The workflow varies the strain along [010] under uniaxial stress for In2SiGeO7 (Cm). It stops when the calculated volume per atom is within 0.01 Å³ of 12.95 Å³. All runs use SevenNet-l3i5 in SevenNet 0.13.0. Calculations are restricted to the settings -2, -1, 0, +1 and +2 %.

The starting setting is 0 %. The calculated value there is 12.91 Å³. The value so far is too low. Since stretching a crystal usually gives it more volume, the next setting is taken from the side this points to. That setting is +1 %. It gives 12.95 Å³. This value lies within the tolerance. The search is complete after two runs.